Crystals of space group P3m1: identification of a crystal with a specified maximum zone-centre phonon frequency without LO shift

Task: among 11 crystals of space group P3m1, find one with a maximum zone-centre phonon frequency without LO shift of 916.20 cm⁻¹ ± 20.00 cm⁻¹. Candidates are calculated one by one with PET-MAD-S 1.6 in UPET. For every candidate the mean atomic mass is known beforehand. It is given below.

```
candidate   mean atomic mass (u)
TaNbN                       96.0
AlGaIn4Sb6                 107.2
MgCdTe2                     98.0
ZrSi3C4                     27.9
ScGaN2                      35.7
In2AsN                      79.6
Ru2Mo2P3C                   62.4
AlIn3As3P                   78.4
Al3Ga3AsP5                  43.3
Ru2MoCN2                    56.4
ZrV5CN5                     35.7
```

Earlier results for crystals of space group P3m1 show that those with a higher mean atomic mass mostly have a lower maximum zone-centre phonon frequency without LO shift. This trend, which holds for crystals of space group P3m1, was used to guide the choice. The first candidate is AlGaIn4Sb6. Its maximum zone-centre phonon frequency without LO shift comes out as 309.67 cm⁻¹. To raise the value, ZrSi3C4 is calculated (mean atomic mass 27.9 u, lower): 924.78 cm⁻¹. The crystal sought is therefore this one. No further candidates were examined.